Runs with PBE in VASP are used to find the share of Cd replaced by Mg at which the volume per atom of Cd6Te5Se (P31m) equals 34.083 Å³ within 0.100 Å³. Calculations are available only at the following settings: 0, 16.7, 50, 83.3 and 100 %.

A first calculation at 100 % yields 33.075 Å³. The opening run took the outermost setting and fell short of the target. This leaves a single direction open. Moving to 83.3 % gives 33.438 Å³. The last two runs, joined by a straight line, point to about 54 %. The run at 50 %, the nearest setting, gives 34.150 Å³. The search is complete, since the result now meets the target of 34.083 Å³ within the tolerance. It used three runs.

Each run mentioned so far appears in the table below, listed in the order of calculation.

```json
[
  {"share replaced (%)": 100, "volume per atom (Å³)": 33.075},
  {"share replaced (%)": 83.3, "volume per atom (Å³)": 33.438},
  {"share replaced (%)": 50, "volume per atom (Å³)": 34.150}
]
```